The question was which share of Al replaced by Ga brings the lattice parameter c of Al2O3 (R-3c) to 13.304 Å, give or take 0.020 Å. I answered it with revM06 runs in VASP 6.6.1. We can only run it at 0, 25, 50, 75 and 100 %.

The first run, at 50 %, gave 13.145 Å. That was below the target, and one run can't show the direction. A second run at 25 % gave 13.059 Å. A straight line through the two latest results hits the target near 96 %. The nearest setting is 100 %, and there the result was 13.442 Å. A linear estimate from the last two runs puts the target near 73 %. I used 75 %, the closest setting available. The result was 13.310 Å. This lies within the tolerance of the target. The search took four runs.